Search for the strain along [100] under uniaxial stress that gives PbTiO3 (P4mm) a target density

At which strain along [100] under uniaxial stress does PbTiO3 (P4mm) have a density of 7.67 g/cm³? A deviation of up to 0.02 g/cm³ is accepted. The search uses r2SCAN calculations run in VASP. No runs can be made at settings other than -3.6, -2.4, -1.2 and 0 %.

Run 1: 0 %. Result: 7.72 g/cm³. The first run used a setting at one end of the range. Its result was too high. Only settings on one side now remain. The next run uses -1.2 %. It gives 7.64 g/cm³. Between -1.2 % and 0 % there is no further setting. Their results enclose the target of 7.67 g/cm³. Each result is outside the tolerance. The nearest is -1.2 %. It gives 7.64 g/cm³. The target would be reached at about -0.7 % on a straight line.